Calculations with PBEsol in VASP 6.6.1 are used to find the pressure at which the change in volume per atom of Si3N4 (I-43d) comes to -1.552 %, to within 0.100 %. Calculations are available only at 2, 4, 6 and 8 GPa.

At 2 GPa, the starting point, the calculation gives -0.754 %.

A value that is too high at the very edge of the range leaves only one direction open. Accordingly, 6 GPa is tried next, with a result of -2.188 %.

A straight line through the last two runs reaches the target at about 4.2 GPa. The nearest available setting lies at 4 GPa, where the result is -1.482 %.

This lies within the tolerance, and no further runs are required.